# Worked exercise: searching crystals that contain tellurium for a given mean nearest-neighbour distance

Which of 16 crystals that contain tellurium has a mean nearest-neighbour distance of 3.05 Å, within 0.02 Å? The mean nearest-neighbour distance is calculated with PBE+D3 in VASP, one candidate at a time. For each candidate, the mean atomic mass is known in advance. It is listed here.

| candidate | structure | mean atomic mass (u) |
|---|---|---|
| MgTe | wurtzite | 76 |
| InTe | rock salt | 121 |
| Sb2TeSe2 | R3m | 106 |
| ZnHgTeSe | Pmm2 | 118 |
| AgInTe2 | R3m | 119 |
| Ga2In2TeSe3 | P3m1 | 92 |
| GaTe | P6_3/mmc | 99 |
| In4TeSe2S | P3m1 | 97 |
| Zn3CdTe2S2 | P-4m2 | 78 |
| BiSbTe3 | P2/m | 143 |
| MgZnTe2 | P3m1 | 86 |
| BiSbTe3 | R3m | 143 |
| In3Te4 | Fd-3m | 122 |
| MgHgTeSe | Pmm2 | 108 |
| LiInTe2 | I-42d | 94 |
| Al4Te2SeS | P3m1 | 59 |

Among crystals that contain tellurium, a higher mean atomic mass mostly goes with a larger mean nearest-neighbour distance, according to earlier results. This helps us choose the next candidate. Our first choice is Zn3CdTe2S2, which gives 2.49 Å. Too low. We therefore choose BiSbTe3 (P2/m), whose mean atomic mass is higher (143 u), and find 3.06 Å. That matches the target of 3.05 Å, and the search is complete.